Calculations at the PBE level in VASP 6.6.1 are used here to find, one by one, which of 10 bismuth-doped crystals has a substitution energy of 2.05 eV, within 0.10 eV. From earlier calculations, change in volume per atom is already known for each candidate:

| candidate | crystal structure | defect | change in volume (%) |
|---|---|---|---|
| La3Sn | Cu3Au type | Bi-doped, cell of 32 atoms | 0.28 |
| Cd5Te4S | R3m | Bi-doped, cell of 30 atoms | 0.55 |
| ZrSiC2 | P3m1 | Bi-doped, cell of 36 atoms | 3.18 |
| PtIrSi2 | Pmn2_1 | Bi-doped, cell of 32 atoms | 3.17 |
| WMo3Si4Ge4 | P4mm | Bi-doped, cell of 24 atoms | 4.24 |
| SnPb2S3 | P-3m1 | Bi-doped, cell of 24 atoms | 0.13 |
| SrMg2FeH8 | P-3m1 | Bi-doped, cell of 36 atoms | 4.96 |
| GeSnO4 | P2/c | Bi-doped, cell of 24 atoms | 6.89 |
| Mg4SiGe | P4/mmm | Bi-doped, cell of 24 atoms | 3.05 |
| Si3N4 | Fd-3m | Bi-doped, cell of 28 atoms | 7.55 |

In earlier results for bismuth-doped crystals, change in volume per atom and substitution energy mostly rise together: a larger change in volume per atom goes with a higher substitution energy. This guides the choice.

The first candidate is Bi-doped La3Sn, with a substitution energy of −0.13 eV.

Since the result is too low, Bi-doped Mg4SiGe is chosen next for its larger change in volume per atom of 3.05 %, and it gives 1.61 eV.

From the last two results, a straight line points to a change in volume per atom of about 3.75 %. Closest to that is Bi-doped WMo3Si4Ge4, with 4.24 %, which gives 3.33 eV.

Next, Bi-doped ZrSiC2 is chosen, since its change in volume per atom of 3.18 % lies nearest to the 3.35 % given by a straight line through the last two results. It gives 3.02 eV.

Too high. Next is Bi-doped PtIrSi2, whose change in volume per atom of 3.17 % is smaller, with a result of 2.94 eV.

With five runs completed, the search comes to an end without finding the wanted crystal. Both the results and the rule behind the search point to a change in volume per atom between 3.05 % and 3.17 %. Among the candidates not yet computed, none has a value in that interval. The best result remains Bi-doped Mg4SiGe's, with 1.61 eV.